**How the biaxial strain in the (0001) plane can be chosen to give GaInSbP (P3m1) a set mean nearest-neighbour distance**

Our aim is to find the biaxial strain in the (0001) plane at which GaInSbP (P3m1) has a mean nearest-neighbour distance of 2.5617 Å, within 0.0020 Å. To this end we carry out a series of PBEsol calculations in VASP. The only settings at which we can run the calculation are -2, -1, 0, +1 and +2 %.

Our first run is made at 0 % and returns 2.5506 Å. We know that stretching a crystal usually moves its atoms apart. With the current value too low, this points us toward +1 %, and the run there gives 2.5621 Å. With 2.5621 Å at +1 %, the target of 2.5617 Å is reached, and the search ends after two runs. If we interpolate between the runs, the value of exactly 2.5617 Å corresponds to about +0.97 %.